The aim is to find the biaxial strain in its plane at which GaIn3Te4 (single layer) has a band gap of 0.9 eV, to within 0.1 eV. Each trial setting is calculated with LDA using VASP 6.6.1. All calculations start from structures previously relaxed with PBE. Runs are available at 0, +1.5, +3 and +4.5 % and at no other settings.

The first run, at 0 %, gives 1.2 eV.

With the first run at a limit of the range and its value too high, the remaining choices all lie on one side. The run at +3 % yields 0.7 eV.

Fitting a straight line through the last two runs, we expect the target near +1.8 %. The closest setting available is +1.5 %, and there the result is 0.9 eV.

The result is close enough to the target of 0.9 eV, and no further runs are needed.